Choice of the thickness of a film with (110) faces for a wanted mean nearest-neighbour distance in AlN (zinc blende)

The thickness of a film with (110) faces is sought at which the mean nearest-neighbour distance of AlN (zinc blende) reaches 1.842 Å, within 0.001 Å. This is answered by calculations with PET-OMAD-S+D3(BJ) in UPET 0.3.1. Runs are possible only at 4.7, 6.2, 7.8 and 9.3 Å.

A first run at 4.7 Å gives 1.819 Å.

Too low a value was returned by the first run. That run had been made at an extreme setting. For this reason the remaining candidates all lie on one side, and 6.2 Å is taken next. The result is 1.821 Å.

The last change helped, but not enough. So the search goes further, to 9.3 Å. There, 1.842 Å is found.

This is within the tolerance, and the search ends.